Goal: a minimum direct gap of 0.86 eV, within 0.10 eV. Candidates: 11 films with (100) faces that contain nitrogen. Method: PBE in the unnamed code, one candidate per run.

Earlier calculations give the mean nearest-neighbour distance of each candidate:

```
candidate	crystal structure	film	mean nearest-neighbour distance (Å)
Al9As2PN6(100)	–	10 Å, P at the surface	1.97
Sc3GaN4(100)	I4/mmm	11.2 Å	2.17
La4Se3N2(100)	Pnnm	7.2 Å	2.57
Al9SbAs2N6(100)	–	10 Å, Sb at the surface	1.98
GaIn2As2N(100)	Imm2	3.9 Å	2.15
ZnSnN2(100)	Pca2_1	8.9 Å	2.00
SiGeN2O(100)	P2_1	9.7 Å	1.69
Au4N3F3(100)	C2	9.0 Å	1.98
AlIn2As2N(100)	Imm2	7.7 Å	2.29
LiSiNO(100)	Pca2_1	10.5 Å	1.70
Al2BN3(100)	Cmc2_1	13.4 Å	1.69
```

For films with (100) faces that contain nitrogen, a larger mean nearest-neighbour distance mostly means a smaller minimum direct gap. We use this to choose the next candidate.

The search begins with Al9As2PN6(100), which gives 1.36 eV. This is too high. So the next crystal should have a larger mean nearest-neighbour distance. We take GaIn2As2N(100), with mean nearest-neighbour distance 2.15 Å. It gives 1.63 eV. GaIn2As2N(100) breaks the rule of thumb. Its result moved away from the target. Clearly mean nearest-neighbour distance is not the only factor. We go on. Since the result is too high, we choose a crystal with a larger mean nearest-neighbour distance. This is AlIn2As2N(100), at 2.29 Å. Its result is 0.15 eV. From a straight line through the two most recent points, a mean nearest-neighbour distance of about 2.22 Å is expected to meet the target. Among those left, Sc3GaN4(100) (2.17 Å) is nearest, and its result is 0.91 eV. This crystal meets the target of 0.86 eV. The search ends after four runs.